Among 8 sheets that contain tellurium, we look for a minimum direct gap of 0.71 eV within 0.04 eV, running r2SCAN+D3(BJ) calculations in the unnamed plane-wave code for one candidate at a time. Earlier calculations provide the mean nearest-neighbour distance of each candidate, listed below.

| candidate | form | mean nearest-neighbour distance (Å) |
|---|---|---|
| Bi4Sb2Te9 | 2 layers | 3.05 |
| CdMoTeO6 | 2 layers | 1.86 |
| Sb2Te3 | 2 layers | 3.03 |
| Bi3SbTe6 | 3 layers | 3.06 |
| Ga2TeSe | 4 layers | 2.50 |
| ScBiTe3 | single layer | 2.96 |
| MoTeS | single layer | 2.52 |
| Mo3TeSeS4 | 2 layers | 2.44 |

The choice follows a trend from earlier results for sheets that contain tellurium: where the mean nearest-neighbour distance is larger, the minimum direct gap is mostly smaller.

The search begins with CdMoTeO6. Its minimum direct gap is 3.58 eV. To bring the value down, we take Bi3SbTe6, a crystal with a larger mean nearest-neighbour distance of 3.06 Å. The result is 0.69 eV. This crystal meets the criterion, and the search closes.